**Finding the strain along [110] under uniaxial stress that gives Ni3Pd (P4/mmm) a chosen mean nearest-neighbour distance**

For Ni3Pd (P4/mmm), the question is which strain along [110] under uniaxial stress gives a mean nearest-neighbour distance of 2.510 Å within 0.002 Å. It is answered with PBE calculations, run in the unnamed plane-wave code. The choice is limited to -3.6, -2.4, -1.2 and 0 %, since these are the only settings at which runs can be made.

The search starts at -2.4 %, with a result of 2.506 Å.

It is known that stretching a crystal usually moves its atoms apart. As the value obtained so far is too low, the search moves to -1.2 %, and the result there is 2.516 Å.

The search ends without a match. The target, 2.510 Å, lies between the results of the neighbouring settings -2.4 % and -1.2 %, and both miss it by more than the tolerance. The nearest is -2.4 % at 2.506 Å, and linear interpolation places the target near -1.9 %.